This search asks which of 9 crystals of space group P6/mmm that contain platinum reaches a lattice parameter a of 5.423 Å, with a tolerance of 0.010 Å. The calculations use r2SCAN in the unnamed plane-wave code and treat the candidates one by one.

The following table lists the candidates together with their mean atomic mass, which is already known.

| candidate | mean atomic mass (u) |
|---|---|
| CaPt5 | 169 |
| SrGa2Pt3 | 135 |
| PtSn | 157 |
| CaPt6B2 | 137 |
| SrPt6B2 | 142 |
| YPt6B2 | 142 |
| LaPt5 | 186 |
| YPt5 | 177 |
| LiPt5 | 164 |

For crystals of space group P6/mmm that contain platinum, earlier results suggest that a higher mean atomic mass usually goes together with a smaller lattice parameter a. This gives us a useful hint about which candidate to try next. A first calculation for CaPt6B2 gives 5.560 Å. Since the result is too high, the next candidate should have a higher mean atomic mass. PtSn, at 157 u, gives 5.693 Å. The result for PtSn has moved away from the target, against our rule of thumb, which shows that the mean atomic mass is not all that matters. We continue the search from here. To bring the value down toward the target, we pick a crystal with a higher mean atomic mass, namely LaPt5 with 186 u. It yields 5.421 Å. Since this result falls within the tolerance, we have found the crystal that matches 5.423 Å, after three runs.